This section seeks the share of Nb replaced by Hf that brings the lattice parameter c of Nb2AsP (Cm) to 10.1767 Å, within 0.0030 Å. The calculations are done with PBEsol in Quantum ESPRESSO 7.5. Only the settings 0, 5.56, 8.33 and 16.67 % were available for the runs.

A first run is made at 5.56 % and gives 10.1966 Å. One run does not reveal in which direction a lower value lies, so a second run is made at 8.33 %. The result is 10.2127 Å. A straight line through the last two runs reaches the target at about 2.1 %. The nearest available setting is 0 %, and it gives 10.1754 Å. Since this result is close enough to the target of 10.1767 Å, the search ends.

The complete set of runs, arranged in the order in which they were made, is given in the table that follows.

| share replaced (%) | c (Å) |
|---|---|
| 5.56 | 10.1966 |
| 8.33 | 10.2127 |
| 0 | 10.1754 |